For ZrMoN2 (P-6m2), the thickness of a film with (11-20) faces giving a density of states near the Fermi level of 0.74 states/eV per atom within 0.01 states/eV per atom is located with LDA calculations in SIESTA 5.4.2. All structures had been relaxed with PBEsol before the values were calculated. Runs are restricted to 4.4, 5.9, 7.4 and 8.8 Å, and no other settings can be used.

The first run, at 5.9 Å, gives 0.67 states/eV per atom.

The value is too low. To find which way to go, a run at 4.4 Å is made, giving 0.74 states/eV per atom. Since the target is reached within the tolerance, the search is complete.